### The pressure required for a given density of Si3Ge (Pmm2)

The aim is to establish the pressure for which the density of Si3Ge (Pmm2) lies within 0.01 g/cm³ of 3.19 g/cm³. To this end, runs at several settings were made with PET-OMAD-S in UPET 0.3.1. It should be understood that results can be obtained solely at 0, 1, 2, 3 and 4 GPa.

The initial run is made at 0 GPa. It gives 3.16 g/cm³. The value obtained so far is too low. Since pressure raises the density, the next run is made at 2 GPa, which gives 3.23 g/cm³. A straight line through the last two runs reaches the target at about 0.9 GPa. The nearest available setting is 1 GPa, which gives 3.20 g/cm³. The deviation from the target is within the tolerance, and the search ends here.